# Locating the pressure at which SiC (wurtzite) attains a given density

The aim of this series is to determine at which pressure the density of SiC (wurtzite) reaches 3.351 g/cm³, within 0.010 g/cm³. Calculations with PBEsol in Quantum ESPRESSO are used to answer this. Runs are possible at 0, 5, 10 and 20 GPa and at no other settings.

The initial run was made at 5 GPa and produced 3.291 g/cm³. The value obtained so far is too low. Since pressure raises the density, the next run was made at 20 GPa, which gives 3.480 g/cm³. A straight line through the last two runs reaches the target at about 9.8 GPa. The nearest available setting is 10 GPa, which gave 3.357 g/cm³. The result is within the tolerance, so no further runs are required.